At which strain along [11-20] under uniaxial stress does the minimum direct gap of MoSe2 (P6_3/mmc) come to 1.430 eV, within 0.006 eV? This question is answered here with PBE+D3(BJ) calculations in VASP 6.6.1. Only the settings -1.5, -0.75, 0, +0.75 and +1.5 % were available for the runs.

At 0 %, the first calculation gives 1.458 eV. This is too high, and one run alone does not show which way to go, so a second run was made at -0.75 %, which gives 1.486 eV. A straight line through the last two runs reaches the target at about +0.75 %, so the next run was made at the nearest available setting, +0.75 %, which gives 1.429 eV. That is within the tolerance, so this run concluded the search.